Finding the share of Cl replaced by Br for a target longitudinal speed of sound in KCl (rock salt)

For KCl (rock salt), the longitudinal speed of sound depends on the share of Cl replaced by Br. This search finds the share of Cl replaced by Br that gives a longitudinal speed of sound of 3.05 km/s, within 0.05 km/s. The calculations are done with PBEsol in VASP. Only the settings 0, 25, 50, 75 and 100 % are available for runs.

At 75 %, the first run gives 3.24 km/s. The first value exceeds the target. To find the direction, a second run is made at 25 %. Its result is 3.67 km/s. A straight line through the last two runs reaches the target at about 97 %. The nearest available setting is 100 %. The run at 100 % gives 3.07 km/s. The result matches the target of 3.05 km/s within the tolerance. No further runs are needed.